The question is simple to state: what biaxial strain in the (0001) plane gives WSeS (P-6m2) a mean nearest-neighbour distance of 2.489 Å, to within 0.001 Å? Calculations with rev-vdW-DF2 in VASP provide the answer. For this question, I am limited to -1, -0.5, 0, +0.5 and +1 %.

I start with a run at 0 % and obtain 2.482 Å. My result is too low at this point. Since stretching a crystal usually moves its atoms apart, the next setting should be +0.5 %. It gives 2.485 Å. A linear estimate based on the last two runs gives about +1.17 %. Since +1 % is the nearest setting available, I run it and find 2.489 Å. This result lies within the tolerance of the target value, so no further run is needed.